For K3TeH (Pm-3m), the share of K replaced by Cs required for a volume per atom of 29.691 Å³ within 0.500 Å³ is located by successive PBE+D3(BJ) runs in CP2K 2026.2. Calculations are available only at the following settings: 0, 33.3, 66.7 and 83.3 %.

The search starts at 33.3 %, giving 34.016 Å³. The value exceeds the target, and the direction of change is not yet known. A run at 83.3 % gives 39.238 Å³.

Since the previous step increased the deviation, the next setting is 0 %, on the other side, with 29.349 Å³. This agrees with the target within the tolerance. The search ends after three runs. By interpolation, the setting for a value of exactly 29.691 Å³ is approximately 2.4 %.